**Screening crystals of three elements for a target minimum direct gap**

Problem: which of 12 crystals of three elements has a minimum direct gap of 0.61 eV, to within 0.10 eV? We calculate the minimum direct gap with LDA in CP2K 2026.2, one candidate at a time. The structures used here were not relaxed with the same method: they had been relaxed with PBEsol beforehand.

As a guide we use the mean atomic mass, known for all candidates and listed below.

```
candidate         mean atomic mass (u)
GaFeO3 (R-3)                     34.71
Ga5InP6 (Pmm2)                   54.11
Sc2GaN3 (P-3m1)                  33.61
La2SeO2 (P-3m1)                  77.76
AlIn2N3 (Cm)                     49.77
Mg6Te5Se (P-3m1)                 71.90
AlBN2 (Pmc2_1)                   16.45
GaAlN2 (Pmn2_1)                  31.18
CdSnO3 (R32)                     55.82
LaAlO3 (R-3c)                    42.78
Sc3InN4 (C2/m)                   38.21
ZrGeO4 (I4_1/a)                  37.98
```

For crystals of three elements, earlier results suggest a simple rule: a higher mean atomic mass usually means a smaller minimum direct gap. We let this rule steer the search.

The first candidate is GaAlN2, and its minimum direct gap comes out as 2.95 eV. That is too high, so the next candidate has a higher mean atomic mass: Ga5InP6, with 54.11 u. It gives 1.21 eV. Fitting a straight line to the last two results points to a mean atomic mass of about 62.02 u. The nearest candidate left is CdSnO3 with 55.82 u, and we find 0.52 eV. The search ends here, since this is the crystal we wanted.